At which pressure does the lattice parameter a of Ti (bcc) come to 3.1474 Å, within 0.0030 Å? Calculations with PET-OMAD-S in UPET are used to answer this. Calculations are available only at the following settings: 0, 1.5, 3 and 6 GPa.

Starting at 0 GPa, the result is 3.2079 Å. It is known that pressure usually shortens the lattice parameters. With the current value too high, the next run therefore uses 3 GPa and returns 3.1751 Å.

On a straight line through the two latest runs, the target falls at about 5.5 GPa. At 6 GPa, the nearest setting, the value is 3.1454 Å. This is within the tolerance, and the search ends after three runs.